Finding the pressure that gives TaNbC2 (P-6m2) a target lattice parameter a

Question: at which pressure does the lattice parameter a of TaNbC2 (P-6m2) reach 3.0785 Å, within 0.0030 Å? Calculations with MS0 in VASP answer it. The only available settings are 0, 5, 10 and 20 GPa.

A first run at 0 GPa yields 3.0932 Å. Because pressure usually shortens the lattice parameters, a value that is too high points to 5 GPa as the next setting. It gives 3.0775 Å. This meets the target of 3.0785 Å within tolerance, and no further runs are needed.